# Locating a target effective hole mass among crystals that contain magnesium

A crystal with an effective hole mass of 1.506 mₑ, within 0.050 mₑ, was searched for among 12 crystals that contain magnesium. To this end, the effective hole mass was computed with GPAW 26.7.0, using LDA, for one candidate at a time. The band gap of each candidate, as known from earlier calculations, is listed in the following table.

| candidate | band gap (eV) |
|---|---|
| Mg2PtO4 (Imma) | 1.0 |
| Li6MgCl8 (Fm-3m) | 6.1 |
| CaMgCdSb2 (P3m1) | 0.6 |
| MgAl2C2 (P-3m1) | 1.7 |
| CaMg2C3N6 (C2/m) | 3.6 |
| MgPbSe2 (P3m1) | 0.8 |
| Mg3Zn2Cd3Se8 (Pm) | 1.2 |
| MgCdSeS (R3m) | 1.6 |
| Mg4Si3GeN8 (P1) | 3.9 |
| Mg6SbAs3 (Cm) | 0.6 |
| MgZnSe2 (P3m1) | 1.6 |
| MgZnSi2O6 (R3) | 4.8 |

Earlier results for crystals that contain magnesium show that those with a larger band gap mostly have a larger effective hole mass. This trend was used to guide the choice of candidates.

The search was started with Mg6SbAs3, giving 0.160 mₑ. A crystal with a larger band gap was required, since the result was too low. For MgZnSi2O6, with 4.8 eV, the calculation yielded 2.096 mₑ. A straight line through the last two results put the target at a band gap of about 3.5 eV. Of the candidates left, CaMg2C3N6 came nearest, at 3.6 eV, and gave 1.030 mₑ. According to a linear estimate, the target corresponded to a band gap of about 4.1 eV. The next candidate was Mg4Si3GeN8 (3.9 eV), which gave 1.525 mₑ. With this value, the crystal sought was found, and no further candidates were examined.